Selecting from crystals that contain aluminium by mean nearest-neighbour distance

Which of 8 crystals that contain aluminium has a mean nearest-neighbour distance of 2.01 Å, within 0.02 Å? The mean nearest-neighbour distance is calculated for one candidate at a time with PET-OMat-S in UPET.

As a guide, the known values of the mean atomic mass are listed below for each candidate.

| candidate | structure | mean atomic mass (u) |
|---|---|---|
| AlCuNCl | R3m | 35 |
| AlPd4 | I4/m | 91 |
| Al5CoNi2PtRu | Amm2 | 61 |
| Al2Ga2SbAs3 | Cmm2 | 67 |
| Na2AlGaTe4 | Pc | 82 |
| Al2CoRu | P4/mmm | 53 |
| AlCo5Si4 | P4/mmm | 43 |
| Ba3Al3SiGe2 | R32 | 74 |

For crystals that contain aluminium, earlier results indicate that the mean nearest-neighbour distance is mostly larger when the mean atomic mass is higher. The search makes use of this.

The first candidate is AlPd4, with a mean nearest-neighbour distance of 2.72 Å. Because this is too high, the search moves to AlCo5Si4, a crystal with a lower mean atomic mass of 43 u. Its result is 2.39 Å. The result lies above the target. Moving to a lower mean atomic mass, we calculate AlCuNCl (mean atomic mass 35 u) and find 2.02 Å. This value agrees with the target of 2.01 Å within the tolerance, so this crystal is the one looked for.